## Searching crystals of three elements for a target mean nearest-neighbour distance

The question here is which of 11 crystals of three elements has a mean nearest-neighbour distance of 2.77 Å, within 0.02 Å, with the mean nearest-neighbour distance calculated for one candidate at a time at the r2SCAN level in the unnamed code.

For all candidates the mean atomic mass is available in advance, as the following table shows.

| candidate | structure | mean atomic mass (u) |
|---|---|---|
| Hf2GeSn | R3m | 137.08 |
| Cu2PtRh | I4/mmm | 106.27 |
| CaGaN | P4/nmm | 41.27 |
| Hf3C2N | I4/mmm | 95.58 |
| Ta3VN2 | P3m1 | 103.63 |
| HfTiC | R3m | 79.46 |
| Cr2FeSe4 | spinel | 67.96 |
| SiGe3O8 | P2/m | 31.16 |
| MgTiN2 | P3m1 | 25.05 |
| LiAlSi | P4/nmm | 20.67 |
| Cd2TeS | P3m1 | 96.12 |

Earlier results for crystals of three elements point to a common trend: where the mean atomic mass is higher, the mean nearest-neighbour distance is mostly larger as well. This relation guided the choice of candidates.

Calculated first, Ta3VN2 has a mean nearest-neighbour distance of 2.12 Å.

Because the last value is too low, Hf2GeSn is chosen next for its higher mean atomic mass of 137.08 u, yielding 2.76 Å.

As this result meets the target within the tolerance, this crystal is the one being looked for, and the search was complete after two runs.